### Protocol: finding a chosen maximum zone-centre phonon frequency without LO shift within a set of crystals that contain zirconium

Which of 11 crystals that contain zirconium has a maximum zone-centre phonon frequency without LO shift of 192.58 cm⁻¹, within 20.00 cm⁻¹? The maximum zone-centre phonon frequency without LO shift is calculated for one candidate at a time with PBE in SIESTA.

For each candidate, the table lists the mean nearest-neighbour distance obtained in earlier calculations.

```
candidate         structure  mean nearest-neighbour distance (Å)
Zr2Cu                I4/mmm                                2.853
Sr2ZrHfO6              I4/m                                2.201
ZrHfO4                 Cmmm                                2.104
ZrNbCN               P4/mmm                                2.257
BaZrO3     cubic perovskite                                2.293
Y2ZrO5                 C2/c                                2.133
ZrHf                WC type                                3.167
ZrOs              CsCl type                                2.845
ZrCo2Si6             I4/mmm                                2.383
ZrO2               P4_2/nmc                                2.086
ZrHfN2                P-6m2                                2.285
```

For crystals that contain zirconium, earlier results suggest that the mean nearest-neighbour distance and the maximum zone-centre phonon frequency without LO shift mostly move in opposite directions. Candidates with a larger mean nearest-neighbour distance are therefore expected to have a lower maximum zone-centre phonon frequency without LO shift. ZrHfN2 is calculated first, and its maximum zone-centre phonon frequency without LO shift is 630.57 cm⁻¹. Because the last result exceeds the target, ZrOs is taken next for its larger mean nearest-neighbour distance of 2.845 Å. Its result is 183.06 cm⁻¹. That is within the tolerance, so this is the crystal the search was meant to find.